What we set out to find was the share of Ti replaced by Hf that brought the bulk modulus of TiO2 (rutile) to 243 GPa within 1 GPa, using PBE0 calculations in the unnamed plane-wave code. Only the settings 0, 50, 75 and 100 % are admissible for the calculations.

Our first try was at 100 %, which came out at 227 GPa. That first run, at the outermost setting, gave a value that was too low. Nothing lay past it, so we went the other way to 50 %, and the result was 230 GPa. The last change helped but fell short, so the next run went further, at 0 %, and gave 243 GPa. This was close enough to 243 GPa, so no further runs were needed.